Locating the biaxial strain in the (001) plane at which K2TaNbO6 (Pm) attains a given density

We seek the biaxial strain in the (001) plane at which the density of K2TaNbO6 (Pm) equals 5.95 g/cm³ to within 0.01 g/cm³. The calculations use PBEsol as implemented in VASP 6.6.1. Runs are limited to -2.25, -1.5, -0.75 and 0 %, and no intermediate settings are available.

Starting at 0 %, we obtain 5.84 g/cm³. So far the value is too low. It is known that stretching a crystal usually lowers its density. The search therefore moves to -0.75 %, which gives 5.88 g/cm³.

The last two results define a straight line that meets the target at about -2.06 %. At -2.25 %, the nearest setting available, the value is 5.95 g/cm³. The deviation from the target is now within the tolerance. In all, three runs were made.